Searching films that contain lithium for a target surface energy

Which of 8 films that contain lithium has a surface energy of 0.46 J/m², within 0.07 J/m²? This is found by calculations with r2SCAN in the unnamed plane-wave code, one candidate at a time.

The mean nearest-neighbour distance of each candidate is known from earlier calculations. The values are listed below.

| candidate | crystal structure | film | mean nearest-neighbour distance (Å) |
|---|---|---|---|
| Li2Mg(100) | Cmcm | 7.3 Å | 2.81 |
| LiCl(110) | rock salt | 8.9 Å | 2.44 |
| LiAlO2(11-20) | R-3m | 8.4 Å | 1.87 |
| BaLi2GeS4(100) | I-42m | 16.7 Å | 2.40 |
| LiC6(10-10) | P6/mmm | 14.9 Å | 1.52 |
| LiAg3(0001) | P6_3/mmc | 11.7 Å | 2.82 |
| Li2SnN2(11-20) | P-3m1 | 4.9 Å | 2.07 |
| Li2SiO3(110) | Cmc2_1 | 9.2 Å | 1.68 |

The choice is guided by earlier results for films that contain lithium. In these, a larger mean nearest-neighbour distance mostly went with a lower surface energy.

The first candidate is LiAlO2(11-20). Its surface energy comes out as 2.29 J/m². Too high a value is found. Next comes LiCl(110), whose mean nearest-neighbour distance is larger, at 2.44 Å. The result is 0.40 J/m². This crystal meets the requirement. The search is finished after two runs.